## CaCO3 (R-3c): finding the pressure that gives the wanted birefringence

To find the pressure at which the birefringence of CaCO3 (R-3c) comes to -0.196, give or take 0.001, I did a series of PBEsol runs in VASP 6.6.1. Runs are possible at 0, 2, 4 and 6 GPa and at no other settings.

I began with 0 GPa and got -0.192. The next run uses 2 GPa and gives -0.196. I chose it because the first run, made at the extreme setting, gave a result that was too high, so only settings on one side were left. The target of -0.196 is met within the tolerance, and the search stops.